Here we have 17 crystals that contain nickel, and we look for one with a volume per atom of 13.44 Å³, within 0.20 Å³. The volume per atom is calculated for one candidate at a time with PBE+U in VASP. Here is the mean atomic mass of each candidate, which is already known:

| candidate | structure | mean atomic mass (u) |
|---|---|---|
| Na2Zn4Ni2O7 | P4_2/mnm | 36 |
| EuNi3Ge2 | P6/mmm | 79 |
| K2Ni3SnF12 | R-3m | 33 |
| Eu2Ga5Ni12 | R-3m | 71 |
| CaNiCuF6 | P-31c | 31 |
| KNiF4 | C2/m | 29 |
| Na2NiCuF6 | P4mm | 28 |
| NiSbO2F2 | C2/c | 42 |
| Ni3CuO2F6 | P2_1/c | 32 |
| Ni2Sb3O7 | Cmc2_1 | 50 |
| CdNi11O16 | P-4m2 | 36 |
| NiHgAs2O7 | C2/c | 47 |
| Rb2K2Ni2O5 | P2_1/c | 41 |
| Li2Cr3NiO8 | R-3m | 25 |
| NaNiPO4 | Pnma | 25 |
| SrEr2NiO5 | P4/mbm | 62 |
| Mg8CoNiO10 | P1 | 24 |

We can use a trend seen in earlier results for crystals that contain nickel. Those with a higher mean atomic mass mostly have a larger volume per atom, which tells us where to look. For Ni3CuO2F6, the first one we try, the volume per atom is 11.38 Å³. To bring the value up, we go to a crystal with a higher mean atomic mass: Ni2Sb3O7, at 50 u. This gives 13.41 Å³. That is the crystal we wanted. The search ends here.